## Which of the crystals of two elements has the wanted maximum zone-centre phonon frequency without LO shift

Which of 14 crystals of two elements has a maximum zone-centre phonon frequency without LO shift of 186 cm⁻¹, within 30 cm⁻¹? To find out, I calculated the maximum zone-centre phonon frequency without LO shift with PET-OMat-S in UPET for one candidate after another.

For reference, this table shows the mean nearest-neighbour distance of each candidate from earlier calculations.

```
candidate            mean nearest-neighbour distance (Å)
Ag2B (Pnnm)                                       2.2181
Si3Sn2 (R-3m)                                     2.5238
Ni3Rh5 (Cmm2)                                     2.5834
V3Si (Pm-3n)                                      2.4202
BaB6 (Pm-3m)                                      1.9515
Co2Cu (I4/mmm)                                    2.4466
VAu7 (Fm-3m)                                      2.9274
NaBi2 (cubic Laves)                               3.5164
Al3Ag (P4/mmm)                                    2.8441
Pt5B (I4/mmm)                                     2.2812
RhBi (NiAs type)                                  2.8009
NiPd (P4/nmm)                                     2.5260
Sn5Bi (R-3m)                                      3.1399
Ge5C3 (P-43m)                                     2.0996
```

The choice of candidates follows earlier results for crystals of two elements: there, those whose mean nearest-neighbour distance is larger mostly have a maximum zone-centre phonon frequency without LO shift that is lower.

I started with BaB6, whose maximum zone-centre phonon frequency without LO shift came out as 1077 cm⁻¹. Too high. I picked NaBi2 next, with a larger mean nearest-neighbour distance of 3.5164 Å, and obtained 82 cm⁻¹. Since the result was too low, the next candidate needed a smaller mean nearest-neighbour distance. I chose Sn5Bi, with 3.1399 Å, and got 118 cm⁻¹. Following a straight line through the last two results leads to a mean nearest-neighbour distance of about 2.4287 Å. I ran V3Si, the nearest remaining candidate at 2.4202 Å, and obtained 337 cm⁻¹. From a linear estimate through the last two results, the target lies near a mean nearest-neighbour distance of 2.9164 Å. The closest remaining candidate is VAu7, at 2.9274 Å. It gave 159 cm⁻¹. This crystal is the one I was looking for, so the search ends here.